At which pressure does the lattice parameter b of AlBN2 (Pmmn) come to 5.09 Å, within 0.02 Å? Calculations with rev-vdW-DF2, run in VASP 6.6.1, are used to find out. Calculations are available only at 0, 2, 4 and 6 GPa.

A first run at 0 GPa yields 5.42 Å.
At this stage the result is too high. It is known that pressure usually shortens the lattice parameters, so the search moved to 4 GPa, which gave 5.08 Å.
The result is within the tolerance, and no further runs are needed.
An interpolation between the runs puts the point of exactly 5.09 Å at roughly 3.88 GPa.